Finding the share of Se replaced by S that gives CdPb3Te2Se2 (R-3m) the lattice parameter b I want

The question is at which share of Se replaced by S the lattice parameter b of CdPb3Te2Se2 (R-3m) reaches 4.337 Å, within 0.004 Å, and PBEsol calculations in VASP are used to find it. Keep in mind that the available settings are limited to 0, 33.3, 50, 83.3 and 100 %.

At 100 %, the first result is 4.298 Å.
The first run used the setting at the very end of the range, and its result was too low, so the search continued with the settings on the only side left, beginning with 50 %. It gave 4.335 Å.
This is close enough to the target of 4.337 Å, and the search ends after two runs.